To establish the pressure that gives Y2InN3 (P-3m1) a lattice parameter a of 3.4037 Å, within 0.0040 Å, a series of r2SCAN calculations is run in the unnamed code. Calculations are available only at 0, 5, 10 and 15 GPa.

A first calculation at 0 GPa yields 3.4340 Å. Because pressure usually shortens the lattice parameters, a value that is too high points to 10 GPa as the next setting. This run gives 3.3773 Å.

A straight line through the two most recent results suggests the target near 5.3 GPa. The closest available setting is at 5 GPa, and there the value is 3.4040 Å. The value is thus close enough to the target of 3.4037 Å, and the search concludes.

The runs described above are listed below in the order in which they were carried out.

```json
[
  {"pressure (GPa)": 0, "a (Å)": 3.4340},
  {"pressure (GPa)": 10, "a (Å)": 3.3773},
  {"pressure (GPa)": 5, "a (Å)": 3.4040}
]
```